# Finding the pressure that gives Al2Ru (Fddd) a chosen density

For Al2Ru (Fddd), we search for the pressure that brings the density to 6.337 g/cm³, allowing a deviation of 0.010 g/cm³. All runs use PBEsol in Quantum ESPRESSO. Only the following settings are available for runs: 0, 2, 4 and 8 GPa.

We begin at 0 GPa and obtain 6.269 g/cm³. Because pressure raises the density, a result that is too low points toward 4 GPa. Running at 4 GPa, we obtain 6.405 g/cm³. From a straight line through the last two points we estimate 2.0 GPa. The closest setting available is 2 GPa, giving 6.338 g/cm³. That is within the tolerance, and the search is complete.